# Search for a target density of states near the Fermi level among crystals that contain titanium

Among 10 crystals that contain titanium, I want the one whose density of states near the Fermi level comes to 0.6 states/eV per atom within 0.1 states/eV per atom. The density of states near the Fermi level is calculated with r2SCAN in GPAW, candidate by candidate. The volume per atom of every candidate is known from earlier calculations. I list them here.

\begin{tabular}{lrr}
\hline
candidate & structure & volume per atom (Å³) \\
\hline
TiAu & P4/nmm & 16.9 \\
TiAlCN & R3m & 9.5 \\
TiCu6Mo & Pmm2 & 12.7 \\
TiNiSiGe & Pmn2\_1 & 13.6 \\
ZrHfTiN3 & P3m1 & 11.1 \\
TiGa & P4/mmm & 15.5 \\
TiAl6W & C2/m & 15.2 \\
Ti3Sb & Pm-3n & 17.6 \\
Na2TiWO6 & P4/mmm & 11.5 \\
HfTiWSi6 & P2 & 14.4 \\
\hline
\end{tabular}

Earlier results for crystals that contain titanium show that those with a larger volume per atom mostly have a higher density of states near the Fermi level. I use this to choose the next candidate. Run 1 is HfTiWSi6, giving 0.2 states/eV per atom. Too low. I switch to a larger volume per atom, choosing TiAu at 16.9 Å³: 0.5 states/eV per atom. That is within tolerance: TiAu gives 0.5 states/eV per atom. Total: two runs.